### Tuning the minimum direct gap of CaPt3PbO8 (R3m) through the strain along [11-20] under uniaxial stress

The task is to find the strain along [11-20] under uniaxial stress at which CaPt3PbO8 (R3m) has a minimum direct gap of 0.724 eV, to within 0.009 eV, using calculations with LDA in Quantum ESPRESSO 7.5. Keep in mind that runs are available only at -1.5, 0, +1.5 and +3 %, so the answer has to be one of these values.

A first run at +3 % gives a value of 0.521 eV. Run one took an extreme setting and fell short. Settings on one side are all that is left. Trying +1.5 % gives 0.622 eV. A linear estimate from the last two runs puts the target at roughly 0.0 %. The nearest setting available is 0 %, which gives 0.695 eV. We are closer now, but not yet there, so we continue in the same direction to -1.5 % and obtain 0.718 eV. This meets the target of 0.724 eV within the tolerance, and the search is complete.